The target is a volume per atom of 10.96 Å³ for Nb4VC5 (R-3m), with a tolerance of 0.02 Å³. The setting varied is the biaxial strain in the (11-20) plane. Each run uses MACE-MPA-0 in MACE. Calculations are available only at -1, 0, +1 and +2 %.

At +2 %, the first run gives 11.24 Å³. A result that is too high calls for a change of setting. The change is chosen because stretching a crystal usually gives it more volume. +1 % is taken next. It yields 11.10 Å³.

The last two runs define a straight line. It meets the target at about 0.0 %. The next run is at 0 %, the nearest available setting, and gives 10.96 Å³. This value is close enough to the target. The search is complete.